The aim is to find the share of Si replaced by Ge at which HfSiS (P4/nmm) has a lattice parameter c of 7.926 Å (tolerance 0.002 Å). Calculations were run with PET-OMAD-S in UPET. The available settings are limited to 0, 25, 50, 75 and 100 %.

The search begins at 100 %, which yields 7.892 Å.

An undershoot at the very first run, which used the outermost setting, leaves a single direction open. Moving one step in that direction, to 50 %, gives 7.918 Å.

From a linear estimate the target should lie at roughly 35 %. The run is made at 25 %, the closest available setting, and returns 7.927 Å.

The result at 25 %, 7.927 Å, is within tolerance. In total, three runs were needed.